Tuning the band gap of SiC (P3m1) by strain along [0001] under uniaxial stress

Calculations with PBE in PySCF 2.15.1 are used to find the strain along [0001] under uniaxial stress that gives SiC (P3m1) a band gap of 1.884 eV, with a tolerance of 0.008 eV. All structures used here had previously been relaxed with PBEsol. Runs are available at 0, +1, +2 and +3 % and at no intermediate or further settings.

The first calculation is done at 0 % and gives 1.937 eV.
With the first run at the edge of the range giving too high a value, the search could only move in one direction. +2 % was therefore used next and gave 1.868 eV.
The target falls between the values at 0 % and +2 %. The intermediate setting +1 % gives 1.906 eV.
Since +1 % and +2 % are neighbours and their results bracket 1.884 eV without either falling within the tolerance, no setting satisfies the search. The nearest result, 1.868 eV, belongs to +2 %. By linear interpolation the target would be reached at about +1.6 %.